# Determination of the pressure at which PdTe2 (CdI2 type) attains a target density

For PdTe2 (CdI2 type), the pressure giving a density of 8.905 g/cm³, with a tolerance of 0.050 g/cm³, was searched for. The calculations were carried out at the PBEsol level using GPAW. Only the settings 0, 1.5, 3 and 6 GPa can be used for the runs.

The search was started at 0 GPa. The result was 8.430 g/cm³. A value that is too low has been obtained up to this point. Since pressure raises the density, the setting 1.5 GPa is selected next, and the result is 8.608 g/cm³. A linear estimate from the two most recent runs gives about 4.0 GPa. Since 3 GPa is the nearest available setting, it was used. The result was 8.767 g/cm³. Although the change was in the right direction, it was insufficient. A run at 6 GPa, further on, yielded 9.039 g/cm³. No setting reaches the target within the tolerance. The target of 8.905 g/cm³ lies between the results for the neighbouring settings 3 GPa and 6 GPa, but neither result is close enough. The closest is obtained with 6 GPa, at 9.039 g/cm³. A straight line between the two results reaches the target at about 4.5 GPa.